### Finding the strain along [0001] under uniaxial stress that gives Ta2InSnS4 (P-6m2) a set volume per atom

Target: a volume per atom of 21.701 Å³ for Ta2InSnS4 (P-6m2), within 0.030 Å³. Calculations with PET-OMat-S in UPET search over strain along [0001] under uniaxial stress. Only the settings -1.5, -0.75, 0, +0.75 and +1.5 % are available for runs.

Starting at -0.75 % gives 21.342 Å³. The current value is too low. As stretching a crystal usually gives it more volume, the search steps to +0.75 % and obtains 21.592 Å³.

On a straight line through the last two points, the target lies at about +1.40 %. A run at the nearest setting, +1.5 %, gives 21.718 Å³. That meets the target of 21.701 Å³ within tolerance. The search stops here, after three runs.